Finding the strain along [001] under uniaxial stress that gives BaSrZr2O6 (Pmm2) a chosen band gap

The aim here is to find the strain along [001] under uniaxial stress that gives BaSrZr2O6 (Pmm2) a band gap of 3.295 eV, within 0.010 eV. All runs use PBEsol, in VASP. Runs are available only at -3, -1.5, 0, +1.5 and +3 %.

The search starts at 0 %. This gives 3.225 eV. This lies below the target. To find the direction, a second run is made at -3 %. The result is 3.143 eV. A linear estimate from the last two runs puts the target near +2.6 %. The closest available setting is +3 %, which gives 3.359 eV. By a linear estimate from the last two runs, the target lies at about +1.2 %. The next run is at +1.5 %, the closest setting. It gives 3.289 eV. That is within the tolerance, so no further run is needed.

The following table gives every run in this section, in the order in which it was carried out.

| strain (%) | band gap (eV) |
|---|---|
| 0 | 3.225 |
| -3 | 3.143 |
| 3 | 3.359 |
| 1.5 | 3.289 |